This search asks which biaxial strain in the (001) plane gives CuO (P4_2/mmc) a volume per atom of 11.680 Å³, with a tolerance of 0.020 Å³. The answer comes from a series of calculations with PBE in VASP. Only 0, +1, +2 and +3 % are available as settings for the runs, and any answer must be chosen from among them.

A first run at 0 % gives us 11.245 Å³. Since the result so far is too low and since stretching a crystal usually gives it more volume, the sensible next step is +2 %. Running it gives 11.540 Å³. A linear estimate from the last two runs points to roughly +2.9 %. The nearest setting we can use is +3 %, which gives 11.691 Å³. This is close enough to 11.680 Å³ to count as a match, so no further runs are needed. In total we made three runs.